On the pressure required for a given density of HgPbTe2 (R-3m)

This section seeks the pressure that brings the density of HgPbTe2 (R-3m) to 9.434 g/cm³ within 0.030 g/cm³, using a series of r2SCAN calculations in VASP. The set of settings at which calculations were possible is limited to 0, 1, 2 and 4 GPa.

The starting point is 1 GPa, for which the calculation returns 8.942 g/cm³. The value obtained so far is too low. Since pressure raises the density, the next run uses 2 GPa, which gives 9.112 g/cm³. A straight line through the preceding two runs meets the target at approximately 3.9 GPa. Since 4 GPa is the nearest setting available, the calculation is made there, giving 9.421 g/cm³. With this result inside the tolerance, the search is complete after three runs.